Finding the strain along [001] under uniaxial stress that gives Pb2TeSe (P4mm) a target band gap

At which strain along [001] under uniaxial stress does the band gap of Pb2TeSe (P4mm) reach 0.43 eV, within 0.01 eV? Answered by PBEsol calculations in GPAW. Choice of setting is restricted to -1, -0.5, 0, +0.5 and +1 %.

Beginning at +0.5 %: 0.39 eV.
Too low, and the direction is not yet known, so a second run at 0 %: 0.35 eV.
A straight line through the last two runs reaches the target near +1.00 %. The nearest available setting is +1 %, which gives 0.44 eV.
This is within tolerance, and the search ends after three runs.

All runs above are tabulated here in order of execution.

| strain (%) | band gap (eV) |
|---|---|
| 0.5 | 0.39 |
| 0 | 0.35 |
| 1 | 0.44 |